Finding a target formation energy within crystals that contain magnesium

Using MS2 in VASP 6.6.1, I calculate the formation energy of 14 crystals that contain magnesium one at a time until one gives -1.47 eV/atom within 0.10 eV/atom.

The table gives the mean nearest-neighbour distance of each candidate, taken from earlier calculations.

\begin{tabular}{lr}
\hline
candidate & mean nearest-neighbour distance (Å) \\
\hline
Mg3CdTe2Se2 (Pmmm) & 2.8455 \\
CaMg2N2 (P-3m1) & 2.2092 \\
Mg2CdHgSeS3 (Amm2) & 2.4928 \\
Li2MgSn (Heusler) & 2.8697 \\
Mg4HfTiO8 (P222\_1) & 1.9773 \\
MgPbSe2 (P6\_3mc) & 2.6620 \\
SrMg2N2 (P-3m1) & 2.2738 \\
Mg4HfTiS8 (P222\_1) & 2.4435 \\
Mg2HgPbSe4 (P3m1) & 2.6349 \\
MgSiO3 (R-3) & 1.8113 \\
Mg4HfTiSe8 (P222\_1) & 2.5715 \\
Mg2AlTl (F-43m) & 3.0605 \\
MgVN2 (P6\_3/mmc) & 2.0700 \\
Li2MgIn (Heusler) & 2.8799 \\
\hline
\end{tabular}

Among crystals that contain magnesium, those with a larger mean nearest-neighbour distance have mostly shown a higher formation energy in earlier results. I relied on this when selecting candidates.

The first candidate is MgSiO3, with a formation energy of -2.90 eV/atom.

The result is too low. I move to a larger mean nearest-neighbour distance and try Mg4HfTiS8 (2.4435 Å), which gives -1.53 eV/atom.

With this result, the search is complete. This is the crystal I was after.